Candidates are taken from 15 crystals that contain aluminium and calculated one by one with SIESTA 5.4.2 at the RPBE level, until one has an effective hole mass within 0.040 mₑ of 0.770 mₑ. Table: band gap per candidate, from earlier calculations.

<table>
<tr><th>candidate</th><th>structure</th><th>band gap (eV)</th></tr>
<tr><td>AlInAs2</td><td>R3m</td><td>0.312</td></tr>
<tr><td>Al2AsP</td><td>R3m</td><td>1.489</td></tr>
<tr><td>Al3As2P</td><td>Cmc2_1</td><td>1.949</td></tr>
<tr><td>Al4AsP3</td><td>Cm</td><td>1.607</td></tr>
<tr><td>Al6As5P</td><td>P31m</td><td>1.839</td></tr>
<tr><td>Al8As5P3</td><td>R3m</td><td>1.472</td></tr>
<tr><td>YAlGaN3</td><td>Imm2</td><td>1.244</td></tr>
<tr><td>Al3As2P</td><td>Imm2</td><td>1.620</td></tr>
<tr><td>Al3SbAs2</td><td>P3m1</td><td>0.647</td></tr>
<tr><td>Al5As3P2</td><td>R3m</td><td>1.556</td></tr>
<tr><td>AlIn3N4</td><td>Cm</td><td>0.340</td></tr>
<tr><td>Al2SbAs</td><td>P-4m2</td><td>0.802</td></tr>
<tr><td>Ba2NbAlO6</td><td>Fm-3m</td><td>2.883</td></tr>
<tr><td>YAlO3</td><td>cubic perovskite</td><td>2.897</td></tr>
<tr><td>Al2O3</td><td>R-3c</td><td>5.711</td></tr>
</table>

For crystals that contain aluminium, earlier results indicate that the effective hole mass is mostly larger where the band gap is larger. Candidates are selected accordingly.

1. First calculated: Al6As5P, with an effective hole mass of 0.306 mₑ.
2. Below target. A candidate with a larger band gap is taken: YAlO3, band gap = 2.897 eV, giving 0.762 mₑ.

This is the crystal being searched for, and the search ends.